Which of 15 crystals of three elements has a transverse speed of sound of 1.847 km/s, within 0.100 km/s? To answer this, the transverse speed of sound is calculated for one candidate at a time with SevenNet-l3i5 in SevenNet 0.13.0. Each candidate's volume per atom, from earlier calculations, appears in the table below.

```
candidate,volume per atom (Å³)
FeNi2Pt (R-3m),12.50
Mn2FeSn (Ama2),13.98
LiNi2Si (P6_3/mmc),12.18
TiVC2 (Fd-3m),9.56
Ni2AuSn (Ama2),15.26
Lu3AlO6 (R-3),12.48
FeCoPt6 (P4mm),14.57
Sc2ZnO4 (spinel),12.19
Zn2TeSe (P3m1),26.70
Ta4VN5 (I4/m),10.54
NbVMo (I4mm),15.69
InSbF6 (R-3),17.26
W5SiB2 (I4/mcm),12.91
Nb2CO (R-3m),11.58
Ta3AgO8 (Pmmn),14.65
```

Guided by earlier results for crystals of three elements, in which a larger volume per atom mostly came with a lower transverse speed of sound, the search picks its candidates accordingly. The search starts with Lu3AlO6, whose transverse speed of sound is found to be 2.956 km/s. Too high a result leads to NbVMo, a candidate with a larger volume per atom (15.69 Å³). The calculation gives 1.843 km/s. This crystal is therefore the one sought, and the search ends.